**Search for the biaxial strain in the (11-20) plane that gives MgZnO2 (P3m1) the wanted density**

For MgZnO2 (P3m1), the biaxial strain in the (11-20) plane was sought at which the calculated density equals 4.144 g/cm³ within 0.006 g/cm³. All runs used PBE in VASP. Only the settings -1.5, -0.75, 0, +0.75 and +1.5 % were accessible in the calculations.

The first run, at 0 %, gives 4.114 g/cm³. Given that stretching a crystal usually lowers its density, and that the value so far is too low, the next setting is −0.75 %. It gives 4.145 g/cm³. That is close enough to 4.144 g/cm³, and the search concludes after two runs. To obtain 4.144 g/cm³ exactly, interpolation between the runs suggests a setting of about −0.726 %.